Finding the share of Mg replaced by Cd that gives MgCN2 (R-3m) the wanted volume per atom

I want to know at what share of Mg replaced by Cd the volume per atom of MgCN2 (R-3m) comes to 11.67 Å³, within 0.10 Å³, and I determine this from PET-MAD-S 1.6 calculations run in UPET. The settings open to me are 0, 33.3, 66.7 and 100 %. Nothing in between can be run.

The first run, at 0 %, gives 10.89 Å³. I began at one end of the available settings. The value was too low, so the only settings left to try were on one side, and I continued with 33.3 %. It gave 11.63 Å³. The result is within tolerance of the target, so no further runs are needed. Total: two runs.